The task is to find, among 10 crystals that contain zirconium, one whose shear modulus equals 46.67 GPa within 4.00 GPa. Each candidate is calculated in turn with UPET at the PET-OMAD-S level. In the following table, the formation energy known from earlier calculations is shown for each candidate.

```json
[
  {"candidate": "ZrTe", "structure": "WC type", "formation energy (eV/atom)": -0.9917},
  {"candidate": "Zr4Si3Ge", "structure": "P2/m", "formation energy (eV/atom)": -0.6481},
  {"candidate": "Zr5Hf", "structure": "P6/mmm", "formation energy (eV/atom)": -0.0181},
  {"candidate": "ZrGeC2", "structure": "P3m1", "formation energy (eV/atom)": 0.2523},
  {"candidate": "ZrNbPd2Si4", "structure": "Pm", "formation energy (eV/atom)": -0.5502},
  {"candidate": "ZrTiN2", "structure": "R-3m", "formation energy (eV/atom)": -1.9226},
  {"candidate": "Zr3Nb3CN5", "structure": "Cm", "formation energy (eV/atom)": -1.4767},
  {"candidate": "ZrHfGa", "structure": "Ima2", "formation energy (eV/atom)": -0.4740},
  {"candidate": "ZrHfNbN3", "structure": "P3m1", "formation energy (eV/atom)": -1.6998},
  {"candidate": "Zr3HfSi8", "structure": "Amm2", "formation energy (eV/atom)": -0.7398}
]
```

For crystals that contain zirconium, a lower shear modulus has mostly been found together with a higher formation energy in earlier results, and candidates are chosen on this basis.

For Zr3HfSi8, the first candidate, a shear modulus of 93.24 GPa is calculated.

The value exceeds the target. Next, ZrGeC2 is chosen for its higher formation energy (0.2523 eV/atom), and 48.66 GPa is obtained.

ZrGeC2 meets the target with 48.66 GPa, after two runs.